Of 13 crystals that contain cadmium, the one whose formation energy equals −2.50 eV/atom to within 0.09 eV/atom is to be identified. Calculations are done singly, with optB88-vdW using SIESTA 5.4.2.

For each candidate, the volume per atom is available from earlier work and is summarised here.

| candidate | structure | volume per atom (Å³) |
|---|---|---|
| Sc4ZnCdO8 | F-43m | 12.7 |
| Zn2Cd3HgTe6 | P3m1 | 34.2 |
| ZnCdSnO4 | Imma | 13.3 |
| CdSnTe2 | P4mm | 33.3 |
| Zn2CdGeSn2O8 | C2/m | 13.4 |
| Cd2AsBr | R3m | 30.8 |
| Cd2Hg2TeS3 | P3m1 | 28.7 |
| Cd6Se5S | R3 | 29.0 |
| CaCdBiF | P4/nmm | 22.6 |
| Cd2AsPSe6 | R3 | 25.5 |
| Mg2Cd3O5 | Imm2 | 14.9 |
| V2CdO6 | C2/m | 12.0 |
| Cd2AsI | R3m | 33.1 |

Among crystals that contain cadmium, a larger volume per atom has in earlier results mostly gone with a higher formation energy, and the selection is made accordingly.

Starting with Zn2Cd3HgTe6, the result was −0.32 eV/atom. As the value is too high, the search moved to a smaller volume per atom, choosing Mg2Cd3O5 (14.9 Å³). The calculation gave −1.91 eV/atom. The result exceeds the target. The next candidate is therefore V2CdO6, whose volume per atom is smaller at 12.0 Å³. Its result was −2.53 eV/atom. The result matches the target of −2.50 eV/atom, so this is the crystal that was looked for. The search took three runs.